### Locating a wanted volume per atom among crystals with the Heusler structure

This section seeks, among 10 crystals with the Heusler structure, a crystal whose volume per atom equals 17.01 Å³ to within 0.50 Å³, with each candidate calculated in turn using WC as implemented in SIESTA. The table below lists the candidates together with their mean atomic mass, which is already known.

| candidate | mean atomic mass (u) |
|---|---|
| AuPd2Ge | 121 |
| LiIn2Pd | 86 |
| LiGa2Pd | 63 |
| LiAl2Pd | 42 |
| MgNi2Sn | 65 |
| NaHg2Bi | 158 |
| AlNi2Mo | 60 |
| Cs2BrF | 91 |
| LiMg2Pd | 40 |
| AlNi2W | 82 |

For crystals with the Heusler structure, earlier results indicate that a higher mean atomic mass mostly comes with a larger volume per atom. This relation is used to direct the search.

The search begins with Cs2BrF, whose volume per atom comes out as 31.55 Å³.

Because the value exceeds the target, LiMg2Pd is tried next, since its mean atomic mass of 40 u is lower. It returns 16.72 Å³.

This crystal is therefore the one that was sought, and the search ends here.